**Finding the biaxial strain in the (100) plane that gives ZrPtSe4 (P2/c) a chosen maximum zone-centre phonon frequency without LO shift**

In this search, the setting that changes is the biaxial strain in the (100) plane, and the goal is a maximum zone-centre phonon frequency without LO shift of 254.3 cm⁻¹ for ZrPtSe4 (P2/c), within 0.4 cm⁻¹. All runs use PBE+D3(BJ) in the unnamed plane-wave code. It helps to keep in mind that the calculations cover just -1, -0.5, 0, +0.5 and +1 %, and nothing beyond these settings.

We begin at 0 %, which gives 258.5 cm⁻¹. That is too high, and a single run does not show which way to move, so a second run is made at −1 %. It gives 262.3 cm⁻¹. Drawing a straight line through the two most recent results points to about +1.11 %. We take the closest setting, +1 %, and get 254.3 cm⁻¹. The target of 254.3 cm⁻¹ has now been reached closely enough, and the search finishes after three runs.